**Among crystals that contain zinc: which crystal has the band gap we need**

Here we search 11 crystals that contain zinc for a band gap of 0.8 eV. The tolerance is 0.1 eV. We calculate one candidate after the other with PBE in VASP.

For each candidate we already know the mean atomic mass. The table lists it.

| candidate | mean atomic mass (u) |
|---|---|
| Zn4TeS3 (Amm2) | 61 |
| CaZn3O4 (P-43m) | 38 |
| Zn2TeSe (P-6m2) | 84 |
| LaZnNi2 (P6_3/mmc) | 80 |
| MnZnF4 (P4/mmm) | 33 |
| La2ZnAu (P4/mmm) | 135 |
| MgZnSi2O6 (P2/m) | 24 |
| Mg2Zn3Cd2Te7 (R3m) | 97 |
| Na4Zn2GeSnO8 (P-1) | 34 |
| ZnCoO2 (Cm) | 39 |
| ZnSnO2 (Pm) | 54 |

Among crystals that contain zinc, a higher mean atomic mass mostly goes with a smaller band gap, according to earlier results. That helps us pick the next candidate.

The first candidate is Na4Zn2GeSnO8. Its band gap comes out as 1.7 eV. We are above the target. So we look for a higher mean atomic mass. Zn4TeS3, at 61 u, gives 0.6 eV. A linear estimate through the last two points gives a mean atomic mass of about 56 u. Among the remaining crystals, ZnSnO2 is nearest (54 u). We get 0.8 eV. So the search ends here, after three runs. This is the crystal we wanted.